Searching crystals of two elements for a chosen density of states near the Fermi level

The target is a density of states near the Fermi level of 0.256 states/eV per atom, with a tolerance of 0.010 states/eV per atom. There are 13 crystals of two elements to choose from. We calculate them one at a time, with PBE+D3 in GPAW. The crystal structures were relaxed before these calculations. This was done with another method, PBEsol.

The mean atomic mass does not need to be calculated. The table below gives it for every candidate.

| candidate | mean atomic mass (u) |
|---|---|
| CuSn4 (Ccce) | 107.7 |
| In5Sn (C2/m) | 115.5 |
| SiC (NiAs type) | 20.0 |
| Li3Cd (Fm-3m) | 33.3 |
| SrAl4 (I4/mmm) | 39.1 |
| NaCd (Pmmn) | 67.7 |
| Al2Cu (antifluorite) | 39.2 |
| Cd2Au3 (C2/m) | 163.1 |
| AlPb (C2/m) | 117.1 |
| MgAu (CsCl type) | 110.6 |
| SiC (Cm) | 20.0 |
| NaIn (Pmmn) | 68.9 |
| MgPb (C2/m) | 115.8 |

For crystals of two elements, a higher mean atomic mass mostly goes with a higher density of states near the Fermi level. Earlier results show this. It helps us pick the next candidate.

We start with Cd2Au3. The calculation gives 0.267 states/eV per atom. The target is lower than this. We move to a crystal with a lower mean atomic mass. That is AlPb, at 117.1 u. The result is 0.439 states/eV per atom. This step did not help. The result for AlPb went the wrong way. The mean atomic mass is only a rough guide. So we keep searching. Since the result exceeds the target, the next choice is SrAl4, whose mean atomic mass of 39.1 u is lower. It yields 0.253 states/eV per atom. This crystal fits. The search is over.